### Selection by elastic constant C12 from crystals of space group Pm-3m

For 10 crystals of space group Pm-3m I look for an elastic constant C12 of 76 GPa, allowing 3 GPa. The elastic constant C12 is calculated in Quantum ESPRESSO with LDA, one candidate after another.

The formation energy of each candidate is known from earlier calculations and is listed below.

```
candidate  formation energy (eV/atom)
Ti4C3N                        -1.2876
LaSc3B                        -0.0135
Sc3AlN                        -1.2888
LaB6                          -0.5666
LaSc3N                        -0.6653
MgNi3Si                        0.0820
Sc3AlPb                        0.0558
Sc3GaPb                       -0.2251
Fe4P                           0.4852
Sc3InN                        -1.3720
```

In earlier results for crystals of space group Pm-3m, crystals with a higher formation energy mostly had a lower elastic constant C12. I rely on this when picking the next candidate.

The first candidate is Ti4C3N, and its elastic constant C12 comes out as 129 GPa.

Too high. I therefore pick Sc3GaPb, whose formation energy is higher at -0.2251 eV/atom, and obtain 9 GPa.

A straight line through the last two results puts the target at a formation energy of about -0.8183 eV/atom. Of the candidates left, LaSc3N comes nearest with -0.6653 eV/atom, and it gives 74 GPa.

This crystal meets the target of 76 GPa, so the search ends here.